**Finding the strain along [0001] under uniaxial stress that gives InAlN2 (P3m1) a chosen minimum direct gap**

Using r2SCAN in VASP, I searched for the strain along [0001] under uniaxial stress at which InAlN2 (P3m1) has a minimum direct gap of 1.434 eV, with a tolerance of 0.010 eV. For this part of the report, the only settings that could be modelled were -1.5, -0.75, 0, +0.75 and +1.5 %.

A first run was made at 0 %, and the result is 1.377 eV. This is too low. One result is not enough to tell which way to move, so a second run was done at -0.75 %, and it gives 1.441 eV.

This is within the tolerance, so the search ended here. An interpolation between the runs suggests that exactly 1.434 eV corresponds to about -0.668 %.